We calculate the volume per atom of Ga3AsP2 (P3m1) with PBEsol in VASP 6.6.1 at several values of the biaxial strain in the (0001) plane, and stop when it reaches 20.28 Å³ within 0.05 Å³. At present the workflow accepts just the settings -2.25, -1.5, -0.75 and 0 %.

Our first run uses -0.75 % and returns 20.67 Å³. The last run leaves the value too high. It is known that stretching a crystal usually gives it more volume. Accordingly, the next run takes -1.5 %, giving 20.43 Å³. Drawing a straight line through the last two results, we expect the target at about -1.97 %. The closest setting we can use is -2.25 %, which gives 20.19 Å³. The target of 20.28 Å³ lies between the results for -2.25 % and -1.5 %, two neighbouring settings, but neither result falls within the tolerance. The closest is -2.25 %, with 20.19 Å³. A straight line between the two results reaches the target at about -1.97 %.